The task is to find which of 13 crystals of space group R3m has a mean nearest-neighbour distance of 2.86 Å, to within 0.03 Å. Calculations with PBEsol in VASP give the mean nearest-neighbour distance of one candidate at a time.

The following table gives the known mean atomic mass of all candidates.

```json
[
  {"candidate": "ZnCoTe2", "mean atomic mass (u)": 94.9},
  {"candidate": "GePb3C4", "mean atomic mass (u)": 92.8},
  {"candidate": "AlBiSbAs", "mean atomic mass (u)": 108.2},
  {"candidate": "Al5Sb3P2", "mean atomic mass (u)": 56.2},
  {"candidate": "Al3GaSb2As2", "mean atomic mass (u)": 68.0},
  {"candidate": "HfTiN2", "mean atomic mass (u)": 63.6},
  {"candidate": "MgZn4Hg3S8", "mean atomic mass (u)": 71.5},
  {"candidate": "TaSiGe2", "mean atomic mass (u)": 88.6},
  {"candidate": "NaYBr2Cl2", "mean atomic mass (u)": 57.1},
  {"candidate": "AlNiCu2", "mean atomic mass (u)": 53.2},
  {"candidate": "Cd5Te2Se3", "mean atomic mass (u)": 105.4},
  {"candidate": "LiCd5O3F5", "mean atomic mass (u)": 50.9},
  {"candidate": "AlB4P5", "mean atomic mass (u)": 22.5}
]
```

Earlier results indicate that, within crystals of space group R3m, the mean nearest-neighbour distance is mostly larger where the mean atomic mass is higher. This trend guides the selection. The first candidate is LiCd5O3F5, and its mean nearest-neighbour distance is 2.15 Å. The value lies below the target, and AlBiSbAs, with a higher mean atomic mass of 108.2 u, comes next. The calculation yields 2.87 Å. This crystal fits the target of 2.86 Å, and the search concludes after two runs in total.